Calculations with WC, performed in GPAW 26.7.0, are used to find the pressure that brings the density of HfSnO4 (Cmmm) to 8.18 g/cm³ within 0.01 g/cm³. The set of settings for which runs are possible is limited to 0, 2.5, 5 and 7.5 GPa.

The initial run is performed at 5 GPa and gives 8.27 g/cm³. The last value was found to be too high. This points to the side of 2.5 GPa, because pressure raises the density, and a value of 8.18 g/cm³ was obtained with that setting. This result meets the target within the tolerance. The search was accordingly concluded, two runs having been made in all.